### Search over biaxial strain in the (0001) plane for a chosen mean nearest-neighbour distance of GdAgS2 (R3m)

The aim was to find the biaxial strain in the (0001) plane at which the mean nearest-neighbour distance of GdAgS2 (R3m) reached 2.5502 Å, within 0.0020 Å. Calculations with MACE-MPA-0 in MACE were used. Runs were possible only at -3.6, -2.4, -1.2 and 0 %.

The first run, at 0 %, gave 2.5806 Å.

The value so far was too high. Since stretching a crystal usually moves its atoms apart, the next run used -1.2 %, which gave 2.5650 Å.

A straight line through the last two runs reached the target at about -2.3 %. The nearest available setting, -2.4 %, gave 2.5497 Å.

As this lay within the tolerance, the search stopped here, having used three runs.